# Finding a crystal with a given bulk modulus among crystals of space group P3m1 that contain nitrogen

Goal: a bulk modulus of 252 GPa (tolerance 8 GPa) among 11 crystals of space group P3m1 that contain nitrogen. Method: PET-OMat-S in UPET 0.3.1, one candidate per run.

For each candidate, the volume per atom from earlier calculations is as follows.

```
candidate	volume per atom (Å³)
ScIn4SbAs5N	28.10
Ga5In3N8	13.35
Al3P2N	17.19
Ta3Nb5N8	11.05
HfMoN2	11.08
B3P2N	9.83
ZrTiRuN3	10.50
Hf4TiNbN6	11.24
TiNbVN3	9.86
ZrTiWN3	10.63
MgSnN2	14.46
```

Among crystals of space group P3m1 that contain nitrogen, earlier results indicate that a larger volume per atom usually comes with a lower bulk modulus. This tells me which candidate to try.

I started with ZrTiWN3 and obtained 288 GPa.

Since the value exceeds the target, I took Ga5In3N8, whose volume per atom is larger at 13.35 Å³. The result was 142 GPa.

A straight line through the last two results puts the target at a volume per atom of about 11.30 Å³. Of the remaining candidates, Hf4TiNbN6 comes nearest (11.24 Å³), and it gave 258 GPa.

That matches the target of 252 GPa within the tolerance, so this is the crystal I was after.